Volume per atom of GaInP2 (P-4m2) as a function of biaxial strain in the (001) plane

We search for the biaxial strain in the (001) plane that brings the volume per atom of GaInP2 (P-4m2) to 22.928 Å³ within 0.050 Å³, using AM05 in VASP. The setup permits calculations at -2, -1, 0, +1 and +2 % and at no other settings.

At −1 %, the first run yields 22.476 Å³.

The current result is too low, and stretching a crystal usually gives it more volume. The search therefore tries +1 % next and obtains 22.948 Å³.

This meets the target: +1 % gives 22.948 Å³, after two runs.

Interpolation places exactly 22.928 Å³ at about +0.92 %.